Which of 8 crystals of space group Pmma that contain germanium has a density of states near the Fermi level of 1.165 states/eV per atom, within 0.030 states/eV per atom? I calculated the density of states near the Fermi level for one candidate at a time, using PBEsol in VASP 6.6.1. For each candidate, the volume per atom is known from previous calculations:

\begin{tabular}{lr}
\hline
candidate & volume per atom (Å³) \\
\hline
ZrTiGe2 & 17.16 \\
GeSn & 28.60 \\
WGe & 14.93 \\
Pd2SiGe & 14.67 \\
Co2SiGe & 11.74 \\
Pt2SiGe & 15.03 \\
HfTiGe2 & 16.90 \\
Ti2SiGe & 16.93 \\
\hline
\end{tabular}

For crystals of space group Pmma that contain germanium, earlier results show a lower density of states near the Fermi level mostly in those with a larger volume per atom. The search follows this.

First candidate: Pd2SiGe, giving 0.245 states/eV per atom. Since the value is too low, the next choice is Co2SiGe, whose volume per atom is smaller at 11.74 Å³. The result is 1.185 states/eV per atom. So this crystal is the one that was wanted, and no further candidates need to be checked.